**Finding a desired mean nearest-neighbour distance among crystals of space group Cm that contain phosphorus**

Target: a mean nearest-neighbour distance of 1.9918 Å, within 0.0200 Å. Candidates: 12 crystals of space group Cm that contain phosphorus. Method: PBE in VASP, one candidate per run. For each candidate, the known mean atomic mass is given below.

```
candidate    mean atomic mass (u)
GaInBP3                        48
B5SbP6                         30
Al2Ga5InP8                     48
Al5InP6                        36
AlIn4AsP4                      69
Al5GaAs3P3                     44
Al3SbAsP                       51
Al6Sb3As2P                     59
Al2Ga2AsP2N                    43
GaB5P6                         26
AlGa4As4P                      64
Al3Ga2InP6                     43
```

In earlier results for crystals of space group Cm that contain phosphorus, a larger mean nearest-neighbour distance mostly comes with a higher mean atomic mass. Candidates are chosen with this in mind.

1. The first candidate is Al2Ga2AsP2N. Its mean nearest-neighbour distance comes out at 2.1390 Å.
2. Too high, so a crystal with a lower mean atomic mass is tried: B5SbP6, at 30 u, which gives 1.9946 Å.

This is the crystal sought. In total, two runs were made.